# Finding a crystal with a set Young's modulus among crystals that contain aluminium

Our task is to find, among 12 crystals that contain aluminium, a crystal whose Young's modulus is 167.12 GPa, within 10.00 GPa. Each candidate is calculated in turn with PET-OMat-S, using UPET 0.3.1. We start from values of formation energy that were already calculated for every candidate:

| candidate | formation energy (eV/atom) |
|---|---|
| Al4Ga2Sb3AsP2 (Pm) | -0.2617 |
| Ti4AlSiC2 (P-6m2) | -0.7772 |
| ScAlIn2As4 (P3m1) | -0.4175 |
| Al3In3Sb4AsP (Cm) | -0.1428 |
| Al2Co5Cu (P3m1) | -0.0684 |
| Al2Ga3InN6 (C2/m) | -0.3198 |
| AlN (zinc blende) | -1.4466 |
| Al5Ru (R-3c) | -0.2774 |
| Al2AsP (Cm) | -0.5471 |
| Al2AgSn2Sb (P-6m2) | 0.1588 |
| ScAlGaN3 (I4mm) | -1.0070 |
| AlIn4As4P (Imm2) | -0.2780 |

To choose the next candidate, we use a trend seen in earlier results for crystals that contain aluminium: where the formation energy is higher, the Young's modulus is mostly lower. First we calculate Al2AgSn2Sb and find 19.39 GPa. We fall short of the target, so the next candidate is ScAlIn2As4, with a lower formation energy of -0.4175 eV/atom. Its result is 50.51 GPa. The result is below the target. We therefore try Ti4AlSiC2, with a lower formation energy of -0.7772 eV/atom, and obtain 270.35 GPa. Joining the last two results by a straight line, we expect the target at a formation energy near -0.6083 eV/atom. The closest remaining candidate is Al2AsP (-0.5471 eV/atom), which gives 107.38 GPa. After four runs, the search ends without a match. Taken together, the results so far and the rule that guided the search place the wanted crystal at a formation energy between -0.7772 eV/atom and -0.5471 eV/atom, yet none of the untried candidates falls in that range. The closest result was that of Al2AsP, at 107.38 GPa.